**Share of Cd replaced by Zn and the lattice parameter b of TaCd2N3 (C2/m)**

The task is to find the share of Cd replaced by Zn that brings the lattice parameter b of TaCd2N3 (C2/m) to 9.4789 Å. A deviation of up to 0.0300 Å is accepted. We use r2SCAN in the unnamed code. The calculations can be done at 0, 25, 50 and 100 % only.

At 100 %, the first run yields 9.2717 Å.

The search started from an extreme setting. That run gave a value that was too low. All remaining settings therefore lie on one side. The next choice was 25 %, which gave 9.7859 Å.

A straight line through the last two runs reaches the target at about 70 %. The nearest available setting is 50 %. It gives 9.4792 Å.

With 9.4792 Å at 50 %, the target is met. This took three runs.